For SnS2 (CdI2 type), the number of layers was sought at which the ionisation energy equalled 6.898 eV to within 0.008 eV. The runs used rev-vdW-DF2 in VASP 6.6.1. The workflow allowed runs at 1, 2, 3 and 5 layers and at no other settings.

A first calculation was made at 3 layers. The result was 6.848 eV.

As the value fell short of the target and one run could not show the direction, a second run was made at 1 layer. It returned 6.923 eV.

Because the target lay between the results for 1 layer and 3 layers, the search continued at 2 layers. This gave 6.897 eV.

This was within the tolerance of the target, and the search ended after three runs.